Which pressure gives NaAu2 (cubic Laves) a lattice parameter a of 7.77 Å, within 0.01 Å? We answer this with PBEsol calculations in GPAW 26.7.0. The answer has to come from a fixed set of settings, because runs are possible only at 0, 2.5, 5, 7.5 and 10 GPa.

The first run, at 0 GPa, gives 7.84 Å.

The last value is too high, and pressure usually shortens the lattice parameters. So we step to 2.5 GPa, where the calculation returns 7.77 Å.

We are now within the tolerance, so no further run is needed. The search takes two runs in total.